## A crystal with a chosen volume per atom among crystals that contain strontium

Among 12 crystals that contain strontium, we search for a volume per atom of 28.5 Å³, with a tolerance of 0.7 Å³. The volume per atom is calculated for one candidate after another, with OFR2 in VASP 6.6.1.

The following table lists the mean atomic mass of the candidates, which is already known.

| candidate | mean atomic mass (u) |
|---|---|
| SrCN2 (R-3m) | 32 |
| SrPb3 (Cu3Au type) | 177 |
| Sr3CaO4 (Pm-3m) | 46 |
| Sr2TaAlO6 (Fm-3m) | 48 |
| Sr2VAlO6 (Fm-3m) | 35 |
| Sr2CaSe3 (P-3m1) | 75 |
| SrCa3O4 (Pm-3m) | 34 |
| SrO2 (Cmcm) | 40 |
| SrCaO2 (P4/mmm) | 40 |
| Sr3GaO (Pm-3m) | 70 |
| KSrTi2O6 (P4/mmm) | 32 |
| SrTiO3 (cubic perovskite) | 37 |

I used a trend from earlier results for crystals that contain strontium. In these, a higher mean atomic mass mostly comes with a larger volume per atom. The search begins with Sr3CaO4. Its volume per atom is 16.2 Å³. Since the result is too low, we look for a higher mean atomic mass. Sr2CaSe3 has 75 u. Its result is 28.3 Å³. Sr2CaSe3 meets the target of 28.5 Å³ with 28.3 Å³. This took two runs.